Tuning the minimum direct gap of SnSeS (Cm) by biaxial strain in the (001) plane

Search over biaxial strain in the (001) plane for SnSeS (Cm). Target minimum direct gap: 1.127 eV within 0.003 eV. Each run is an r2SCAN+D3(BJ) calculation in VASP. The choice is limited to -2, -1, 0, +1 and +2 %. Runs at other settings are not possible.

Run 1, at 0 %: 1.101 eV. Below target. With one point the trend is unknown, so -2 % is tried next. Result: 1.052 eV. The last two points on a straight line give about +1.1 % for the target. The run goes to +1 %, the nearest option, and gives 1.119 eV. The value moved toward the target but did not reach it. +2 %, further on, gives 1.134 eV. The target 1.127 eV lies between the results for +1 % and +2 %. These two are neighbours among the available settings. Both results are outside the tolerance. The closest is +2 %, at 1.134 eV. Linear interpolation puts the target at about +1.5 %.